Using VASP 6.6.1 with HSE03, we calculate the band gap of 11 crystals that contain zinc one at a time, until one reaches 1.31 eV within 0.10 eV. The crystal structures used here had been relaxed beforehand with r2SCAN. The following table shows the mean atomic mass for all candidates, taken as known.

<table>
<tr><th>candidate</th><th>mean atomic mass (u)</th></tr>
<tr><td>MgZnO2 (R3m)</td><td>30.4</td></tr>
<tr><td>ZnSnSb2 (I-42d)</td><td>106.9</td></tr>
<tr><td>MgZnSiO4 (Cm)</td><td>26.0</td></tr>
<tr><td>Mg2ZnCdTe2O2 (Pm)</td><td>64.2</td></tr>
<tr><td>Zn5TeSeS3 (Imm2)</td><td>63.0</td></tr>
<tr><td>ZnSnN2 (Pna2_1)</td><td>53.0</td></tr>
<tr><td>ZnHgTeSe (P3m1)</td><td>118.1</td></tr>
<tr><td>ZnSe (rock salt)</td><td>72.2</td></tr>
<tr><td>ZnO (rock salt)</td><td>40.7</td></tr>
<tr><td>Zn3CdHgSe5 (Imm2)</td><td>90.4</td></tr>
<tr><td>InGaZnO4 (Imma)</td><td>44.8</td></tr>
</table>

For crystals that contain zinc, earlier results suggest a simple trend: the mean atomic mass and the band gap tend to move in opposite directions, so a higher mean atomic mass mostly means a smaller band gap. We let this trend guide the search.

We start the search with ZnHgTeSe and obtain 0.43 eV.

That lies below the target, so we look for a lower mean atomic mass. The choice is Zn3CdHgSe5, whose mean atomic mass is 90.4 u, and the result is 1.28 eV.

The result lies within the tolerance, which makes this the crystal sought. No further candidates need to be checked.